Which of 11 crystals that contain silicon has a minimum direct gap of 3.186 eV, within 0.200 eV? The minimum direct gap is calculated with PW91 in SIESTA, one candidate at a time. The structures used here had been relaxed with PBE in a previous step.

Each candidate's mean atomic mass is known beforehand and is given here.

| candidate | structure | mean atomic mass (u) |
|---|---|---|
| Si5Ge | P3m1 | 35.51 |
| SiO2 | Pna2_1 | 20.03 |
| Si2SnO6 | C222 | 30.10 |
| Ca2TiSiO6 | P4/mmm | 25.21 |
| SiGe2 | Pmn2_1 | 57.78 |
| Si4GeSn | Imm2 | 50.61 |
| BaSc2Si2O8 | P-3c1 | 31.65 |
| HfPtSi | half-Heusler | 133.89 |
| SiC | P6_3mc | 20.05 |
| Si3Ge | Pm | 39.22 |
| ZnSiN2 | R3m | 30.37 |

Since earlier results for crystals that contain silicon mostly pair a higher mean atomic mass with a smaller minimum direct gap, the candidates are chosen accordingly.

1. For the first candidate, Si5Ge, the minimum direct gap comes out as 1.343 eV.
2. Being below the target, this calls for a lower mean atomic mass. SiO2, at 20.03 u, gives 6.018 eV.
3. Joining the last two results by a straight line gives about 29.41 u as the mean atomic mass for the target. Si2SnO6, with 30.10 u, is nearest among those left and gives 3.163 eV.

The crystal matches the target value 3.186 eV within the tolerance, which ends the search.